Search for the biaxial strain in the (100) plane that gives BiSbTe2S (Cm) the wanted in-plane stress

For BiSbTe2S (Cm), the biaxial strain in the (100) plane was sought at which the calculated in-plane stress equals -0.594 GPa within 0.090 GPa. All runs used PET-OMat-S+D3(BJ) in UPET 0.3.1. At -1.6, -0.8, +0.8 and +1.6 %, and at no other setting, runs could be performed.

The search begins at +0.8 %, where the result is 0.448 GPa. It is known that more stretching needs more tensile stress. With the current value too high, -0.8 % is chosen next and yields -0.435 GPa. Still short of the target, the search continues further on at -1.6 %, where the result is -0.877 GPa. No available setting meets the target. Between the neighbouring settings -1.6 % and -0.8 % the results bracket -0.594 GPa, but both lie outside the tolerance. Linear interpolation gives about -1.09 % for the target, and the closest result is that of -0.8 %, at -0.435 GPa.

For reference, the runs discussed above are summarized below in chronological order.

```
strain (%)  in-plane stress (GPa)
0.8                         0.448
-0.8                       -0.435
-1.6                       -0.877
```